The volume per atom of YCd4SbO4 (P4/mmm) should reach 20.172 Å³, within 0.400 Å³. The share of O replaced by S needed for this is found from MACE-MPA-0 calculations in MACE. Calculations are available only at the following settings: 0, 25, 50, 75 and 100 %.

At 100 %, the first run yields 25.738 Å³. Because the first setting lay at the limit of the range and the value came out too high, only one side is left to search. The run at 75 % gives 23.806 Å³. The last two runs, joined by a straight line, meet the target at about 28 %. The run at 25 %, the nearest available, gives 20.045 Å³. The result meets the target of 20.172 Å³ within the tolerance, so no further run is needed. The search took three runs.